This section searches 10 crystals that contain silver for a minimum direct gap of 1.92 eV within 0.10 eV. Each candidate is calculated in turn with PBE0@PBE in GPAW. The crystal structures come from an earlier relaxation with PBE.

The mean atomic mass of each candidate is already known and appears in the following table.

\begin{tabular}{lrr}
\hline
candidate & structure & mean atomic mass (u) \\
\hline
KAgSiF6 & F-43m & 32.1 \\
AlGaAg2Se4 & I-4 & 78.5 \\
LaAgTeSe & P2\_1/c & 113.3 \\
Li7AgO4 & R-3m & 18.4 \\
LiAgGeO3 & Pmm2 & 39.2 \\
AlGaAg2S4 & I-4 & 55.1 \\
LaAgTeS & P2\_1/c & 101.6 \\
Na2Ag2BrCl3 & Pmm2 & 56.0 \\
AlGaAg2Te4 & I-4 & 102.9 \\
CaAgOF & P4/nmm & 45.7 \\
\hline
\end{tabular}

For crystals that contain silver, earlier results link a higher mean atomic mass to a mostly smaller minimum direct gap, and the search relies on this link.

We calculate LaAgTeS first and obtain 2.13 eV. We continue with AlGaAg2Te4, whose mean atomic mass is higher at 102.9 u, because the last result is too high. This yields 1.99 eV. The value lies within the tolerance, so this is the crystal in question and no further candidates need checking.